Calculations with PBEsol, run in Quantum ESPRESSO, are used to find the pressure at which ReB2 (P6_3/mmc) has a density of 13.020 g/cm³ to within 0.010 g/cm³. Calculations are restricted to 0, 1.5, 3 and 6 GPa, with no values in between.

The search starts at 0 GPa, which gives 12.810 g/cm³.

So far the value is too low. It is known that pressure raises the density. Accordingly, 1.5 GPa is tried next and gives 12.864 g/cm³.

By a linear estimate the target lies at about 5.8 GPa. The nearest setting is 6 GPa, and it returns 13.023 g/cm³.

The result is close enough to the target, and no further runs are needed.

Table of runs, in order of execution:

| pressure (GPa) | density (g/cm³) |
|---|---|
| 0 | 12.810 |
| 1.5 | 12.864 |
| 6 | 13.023 |